### Selecting among crystals that contain titanium a crystal with a chosen formation energy

Our question is which of 10 crystals that contain titanium has a formation energy equal to −1.30 eV/atom, within a tolerance of 0.06 eV/atom. We answer it by calculating one candidate at a time, with PET-OMat-S in UPET. The table below lists the mean nearest-neighbour distance of each candidate, as known from earlier calculations.

```json
[
  {"candidate": "TiNb (CsCl type)", "mean nearest-neighbour distance (Å)": 2.834},
  {"candidate": "Ti2TaCo3Ge3 (Amm2)", "mean nearest-neighbour distance (Å)": 2.465},
  {"candidate": "Ti6PdPt (P4/mmm)", "mean nearest-neighbour distance (Å)": 2.754},
  {"candidate": "TiCoCu (Imma)", "mean nearest-neighbour distance (Å)": 2.512},
  {"candidate": "CaTi2S4 (P2/m)", "mean nearest-neighbour distance (Å)": 2.508},
  {"candidate": "Ti4MoN5 (P-6m2)", "mean nearest-neighbour distance (Å)": 2.135},
  {"candidate": "Ti4Ni2WMoSi8 (Cm)", "mean nearest-neighbour distance (Å)": 2.393},
  {"candidate": "Ti3TaAl8 (Imm2)", "mean nearest-neighbour distance (Å)": 2.735},
  {"candidate": "Ti3N2 (R-3c)", "mean nearest-neighbour distance (Å)": 2.076},
  {"candidate": "Ti12Si4BC (P-62m)", "mean nearest-neighbour distance (Å)": 2.481}
]
```

For crystals that contain titanium, earlier results suggest a simple rule: where the mean nearest-neighbour distance is larger, the formation energy is mostly higher as well. We let this rule guide the search.

Our starting candidate is Ti6PdPt, whose formation energy is found to be −0.39 eV/atom. Because this is too high, the next run is for Ti4Ni2WMoSi8, a crystal with a smaller mean nearest-neighbour distance (2.393 Å). It yields −0.43 eV/atom. Since the value is too high, the next candidate should have a smaller mean nearest-neighbour distance. We take Ti3N2 (2.076 Å) and find −1.51 eV/atom. From a straight line through the last two results we estimate a mean nearest-neighbour distance of about 2.138 Å. The best match among the remaining crystals is Ti4MoN5 (2.135 Å), for which we find −1.32 eV/atom. With this result we have found the crystal we were looking for, and no further candidates need to be examined.